# Target maximum zone-centre phonon frequency without LO shift: a search over crystals that contain aluminium

This section looks for a maximum zone-centre phonon frequency without LO shift of 336 cm⁻¹ among 9 crystals that contain aluminium, with a tolerance of 20 cm⁻¹. Calculations use PET-MAD-S 1.6 in UPET and are done one by one.

The table below lists the volume per atom of each candidate from earlier calculations.

| candidate | structure | volume per atom (Å³) |
|---|---|---|
| TaAlCN | P3m1 | 12.5 |
| Al7As5P2 | R3m | 22.2 |
| Sc2Al3BN6 | Cm | 10.8 |
| Al3CuAg | P3m1 | 16.2 |
| Al2GaBSb4 | Cm | 26.2 |
| Al2InSb2As | Cm | 28.8 |
| Sr4VAlO8 | C2/m | 12.9 |
| Al4Ga2AsN5 | Cm | 12.2 |
| AlInP2 | R3m | 23.0 |

Among crystals that contain aluminium, earlier results link a larger volume per atom to a lower maximum zone-centre phonon frequency without LO shift in most cases. We use this to choose.

A first calculation on Al7As5P2 gives 448 cm⁻¹. The result exceeds the target. We move to AlInP2, with a larger volume per atom of 23.0 Å³, and get 413 cm⁻¹. The value is above the target, so we pick a larger volume per atom. Al2GaBSb4 has 26.2 Å³ and gives 516 cm⁻¹. Contrary to the rule of thumb, the result for Al2GaBSb4 moved away from the target. The volume per atom is not the only factor here. We go on. To bring the value down, a crystal with a larger volume per atom is chosen. This is Al2InSb2As (28.8 Å³), which gives 335 cm⁻¹. This meets the target of 336 cm⁻¹. The search ends here.